The task here is to find the pressure at which the volume per atom of TaSbO5 (I4mm) comes to 17.95 Å³, within 0.20 Å³. We answer it by calculation with PBE in CP2K. We are restricted to the settings 0, 5, 10 and 20 GPa, since these are the only ones for which calculations can be run.

At 10 GPa, the starting point, the result is 17.48 Å³. The value so far is too low. Since pressure lowers the volume per atom, the next setting lies on the side that corrects this, and it is 5 GPa. It gives 18.25 Å³. No available setting reaches 17.95 Å³ within the tolerance. The target lies between the results for the neighbouring settings 5 GPa and 10 GPa, but neither result is close enough. The closer of the two is 5 GPa, with 18.25 Å³. A straight line between the two results reaches the target at about 6.9 GPa.